Target formation energy within a set of crystals that contain silicon

We look for a crystal among 11 crystals that contain silicon with a formation energy of -2.7649 eV/atom, to within 0.1000 eV/atom. Each run covers one candidate, with PBEsol in VASP.

Earlier calculations give the following mean nearest-neighbour distance for the candidates:

```
candidate	mean nearest-neighbour distance (Å)
Zr2NiPtSi2 (P2_1/m)	2.50
HfSiGeSnO8 (C2)	1.73
Pt2SiSn (Pmn2_1)	2.53
Al2Si2O7 (Fd-3m)	1.81
Si3Ge5 (Pm)	2.40
Ti2Ag2SiGe (Pmn2_1)	2.52
Y4Al2Si4SnPb (P-1)	2.77
Pt3Ir5Si4 (P3m1)	2.43
GdAg3Si2 (P6/mmm)	2.70
Ti3SiO8 (P3m1)	1.73
ZrTiSi2 (Pm)	2.53
```

The choice is guided by earlier results for crystals that contain silicon: there, a larger mean nearest-neighbour distance mostly means a higher formation energy.

1. The first calculation, for ZrTiSi2, gives -0.9107 eV/atom.
2. The result is above the target, so the next candidate has a smaller mean nearest-neighbour distance. Al2Si2O7, at 1.81 Å, gives -2.7522 eV/atom.

That matches the target of -2.7649 eV/atom, so this crystal is the one sought. The search ends after two runs.